My goal was to find, among 14 crystals of three elements, one whose degree of spin polarisation near the Fermi level comes to 29.7 % within 2.0 %. I ran PBE+D2 calculations in Quantum ESPRESSO 7.5 for one candidate at a time. All structures had been relaxed with PBEsol first, and I used them as they were.

Here are the candidates with their mean atomic mass, which I had beforehand:

| candidate | mean atomic mass (u) |
|---|---|
| AlFe3C (Pm-3m) | 41.3 |
| CaMn2Se3 (P-3m1) | 64.5 |
| Sr2RhO4 (I4/mmm) | 48.9 |
| MnPd2As (Heusler) | 85.7 |
| CoNi2Ru (R-3m) | 69.3 |
| ZnFe3C (Pm-3m) | 49.0 |
| CaCo2P2 (I4/mmm) | 44.0 |
| LiMnPd2 (Heusler) | 68.7 |
| MnCuPd2 (Heusler) | 82.8 |
| MgMnGe (P4/nmm) | 50.6 |
| MnPd2Sb (Heusler) | 97.4 |
| CaMn2Te3 (P-3m1) | 88.8 |
| Co8GeN (P-42m) | 55.8 |
| Co8SiN (P-42m) | 51.4 |

From what we already know about crystals of three elements, a lower degree of spin polarisation near the Fermi level usually comes with a higher mean atomic mass. That guided the next pick.

I began with Sr2RhO4 and found a degree of spin polarisation near the Fermi level of 26.2 %. Too low. Next I took CaCo2P2, whose mean atomic mass is lower (44.0 u), and got 29.5 %. So this is the crystal I was looking for, and I stopped after two runs.